Screening crystals of three elements by onset of strong absorption

This part of the data set looks for a crystal among 12 crystals of three elements whose onset of strong absorption is 2.552 eV, to within 0.100 eV. Candidates are calculated one after the other with PBEsol in GPAW. The following table lists the candidates together with their minimum direct gap, which earlier calculations had already provided.

| candidate | structure | minimum direct gap (eV) |
|---|---|---|
| TiSnBr6 | Fm-3m | 1.26 |
| AlCuSe2 | P6_3/mmc | 1.13 |
| LaYO3 | cubic perovskite | 2.06 |
| Ta2ZnO6 | P4_2/mnm | 2.82 |
| TaTlF8 | Amm2 | 2.17 |
| CdGeP2 | I-42d | 0.80 |
| ScCuS2 | I-42d | 1.34 |
| LuYO3 | Pnma | 4.25 |
| Al2TeS2 | I4_1md | 2.62 |
| SrBi2O6 | P-31m | 1.66 |
| CaHF | half-Heusler | 4.95 |
| CaAg2S2 | P-3m1 | 0.75 |

Since earlier results for crystals of three elements show that those with a larger minimum direct gap mostly also have a higher onset of strong absorption, the minimum direct gap served as a guide in choosing the next candidate.

Calculating AlCuSe2 first yields an onset of strong absorption of 2.321 eV. Since the value lies below the target, the search moves to a larger minimum direct gap and takes ScCuS2 (1.34 eV), which yields 1.925 eV. With ScCuS2, the result moved the wrong way despite the rule of thumb, so other factors besides the minimum direct gap play a part. The search is continued. To bring the value up, the search turns to LaYO3, which has a larger minimum direct gap of 2.06 eV. Its result is 2.884 eV. From a straight line through the previous two points, the target should correspond to a minimum direct gap of about 1.81 eV. The candidate nearest to this is SrBi2O6, with 1.66 eV, which gives 2.576 eV. This crystal is therefore the one the search was looking for, found after four runs.